The target is a basal-plane product of resistivity and mean free path of 4.456 ×10⁻¹⁶ Ω m² for Ta (bcc), within 0.010 ×10⁻¹⁶ Ω m². The setting to vary is the biaxial strain in the (001) plane. Each run uses r2SCAN in the unnamed plane-wave code. Runs are possible only at -1, -0.5, +0.5 and +1 %.

We begin at -0.5 % and get 4.273 ×10⁻¹⁶ Ω m².

This is too low. One run does not show which way to go. So a second run is made at -1 %. It gives 4.246 ×10⁻¹⁶ Ω m².

The value moved away from the target. We turn around and run at +0.5 %. It gives 4.396 ×10⁻¹⁶ Ω m².

A linear estimate from the last two runs gives about +1.10 %. The closest setting we can use is +1 %. The result is 4.459 ×10⁻¹⁶ Ω m².

This is within the tolerance of the target value. We stop here after four runs.

Here are all the runs, in the order in which they were made.

| strain (%) | basal-plane product of resistivity and mean free path (×10⁻¹⁶ Ω m²) |
|---|---|
| -0.5 | 4.273 |
| -1 | 4.246 |
| 0.5 | 4.396 |
| 1 | 4.459 |